**Ba2CaOsO6 (Fm-3m): finding the pressure that gives a chosen lattice parameter a**

The task is to find the pressure that gives Ba2CaOsO6 (Fm-3m) a lattice parameter a of 8.393 Å, to within 0.010 Å. The lattice parameter a is calculated with PET-OMat-S in UPET 0.3.1. The available runs are limited to 0, 3, 6 and 12 GPa.

The search starts at 0 GPa, where the value is 8.457 Å.

The value so far is too high. It is known that pressure usually shortens the lattice parameters. The next setting is therefore 3 GPa, on the side this points to. It gives 8.386 Å.

The result falls within the tolerance around the target. The search is complete after two runs.